# A search over pressure for a given elastic constant C44 in SiC (zinc blende)

At what pressure does the elastic constant C44 of SiC (zinc blende) come to 260.57 GPa, within 1.00 GPa? Calculations with PBEsol in Quantum ESPRESSO 7.5 will settle this. The calculations are limited to a fixed set of settings, namely 0, 5, 10 and 15 GPa, and no values in between are available.

Starting at 15 GPa, we find 268.15 GPa. With the first run at one end of the range and its value too high, there is only one direction left to search. 10 GPa comes next and yields 261.22 GPa. With this the target of 260.57 GPa is reached within the tolerance, and the search ends after two runs.